Among 10 crystals of space group I4/mmm, a crystal with a density of states near the Fermi level of 0.78 states/eV per atom (tolerance 0.03 states/eV per atom) was sought. Each candidate was calculated in turn with HSE06 in the unnamed plane-wave code. Structural relaxation had been done separately, with r2SCAN. For all candidates, the mean atomic mass was available beforehand, as listed below.

```
candidate   mean atomic mass (u)
YC2                         37.6
YPd2Ge2                     89.4
Ca2CuCl2O2                  35.2
Al4CuMo                     44.6
Ti2Mo                       63.9
Al4CuW                      59.2
TiAl4Cu                     36.6
Al4CoNiRu2                  53.5
Nb2Mo                       93.9
V2Mo                        65.9
```

The candidates were ordered using a trend found in earlier results for crystals of space group I4/mmm: those with a higher mean atomic mass mostly had a higher density of states near the Fermi level.

Al4CoNiRu2 was calculated first. Its density of states near the Fermi level came out at 0.29 states/eV per atom.

To bring the value up, a higher mean atomic mass was needed. YPd2Ge2, at 89.4 u, was calculated and returned 0.39 states/eV per atom.

With the result too low, the search moved to a higher mean atomic mass: Nb2Mo (93.9 u), which gave 0.76 states/eV per atom.

This crystal fulfilled the target, 0.78 states/eV per atom, and the search ended after three runs.